At which strain along [100] under uniaxial stress does the density of MnFe2Co (C2/m) come to 8.060 g/cm³, within 0.005 g/cm³? Calculations with MEAM in LAMMPS give the answer. Results can be looked up for the settings -3.6, -2.4, -1.2 and 0 %, but not for any intermediate setting.

We start at 0 %, which gives 8.016 g/cm³. The value so far is too low. Since stretching a crystal usually lowers its density, the next run moves to -1.2 %, which gives 8.058 g/cm³. The result lies within the tolerance, and no further runs are needed.